Calculations with vdW-DF-cx in SIESTA 5.4.2 are made for one candidate after another, to find which of 16 crystals that contain manganese has a mean nearest-neighbour distance of 2.152 Å within 0.020 Å.

The table below gives the known mean atomic mass of every candidate.

```
candidate              mean atomic mass (u)
Mn2SbCl (P4mm)                         66.8
Mn2CoNi (P2/m)                         56.9
V2MnRu (P4/mmm)                        64.5
MnTe (R-3m)                            91.3
MnNi (CsCl type)                       56.8
MnFeCoPd (Pmmm)                        69.0
MnAuSb (half-Heusler)                 124.6
Ba2MnWO6 (Fm-3m)                       60.9
MnCuO2 (P-1)                           37.6
MnCl2 (C2/m)                           41.9
MnNiSb (half-Heusler)                  78.5
MnAu2 (I4/mmm)                        149.6
MnNiPdPt (Pmmm)                       103.8
MnCo (CsCl type)                       56.9
Mn6CoMo (P-6m2)                        60.6
RbMnCuN2 (P-4m2)                       46.4
```

Previous calculations on crystals that contain manganese show a tendency for the mean nearest-neighbour distance to be larger when the mean atomic mass is higher, and this informs the selection.

Starting with MnNi, the result is 2.496 Å.

This is too high, so a crystal with a lower mean atomic mass is taken next: MnCuO2, whose mean atomic mass is 37.6 u. It gives 1.866 Å.

A straight line through the last two results puts the target at a mean atomic mass of about 46.3 u. Of the candidates left, RbMnCuN2 comes nearest (46.4 u), and it gives 2.165 Å.

This lies within the tolerance of the target, and the crystal is the one looked for. The search ends after three runs.